The search covers 10 films that contain cobalt. The goal is a density of states near the Fermi level of 0.33 states/eV per atom, within 0.03 states/eV per atom. One by one, candidates get a PBEsol calculation in GPAW 26.7.0.

Past calculations have worked out the mean nearest-neighbour distance for each of these crystals. The table below collects them.

| candidate | crystal structure | film | mean nearest-neighbour distance (Å) |
|---|---|---|---|
| TiCoSi(110) | – | 8 Å, Ti at the surface | 2.2973 |
| Co2NiSi6(11-20) | P-3m1 | 7.5 Å | 2.2946 |
| LuCoCuP2(100) | I-4m2 | 3.8 Å | 2.2680 |
| Ga6Co4Cu5(110) | – | 10 Å, Co at the surface | 2.3631 |
| LiCoAs(001) | P4/nmm | 6.1 Å | 2.4446 |
| CoNiSi4(110) | I4_1/amd | 3.8 Å | 2.2850 |
| ZrHfCo4Si4(010) | C2/m | 3.7 Å | 2.3098 |
| Co3W(0001) | P6_3/mmc | 4.0 Å | 2.3763 |
| CoNi2(0001) | P-3m1 | 6.0 Å | 2.4249 |
| Fe3Co(100) | Pmma | 4.0 Å | 2.3666 |

A rule of thumb guides the next pick. In earlier results for films that contain cobalt, those with a larger mean nearest-neighbour distance mostly have a higher density of states near the Fermi level.

The first candidate is Co3W(0001). Its density of states near the Fermi level comes out at 1.13 states/eV per atom. To bring the value down, we need a smaller mean nearest-neighbour distance. LuCoCuP2(100) has 2.2680 Å and gives 0.33 states/eV per atom. That is close enough to 0.33 states/eV per atom. The search among the crystals ends here.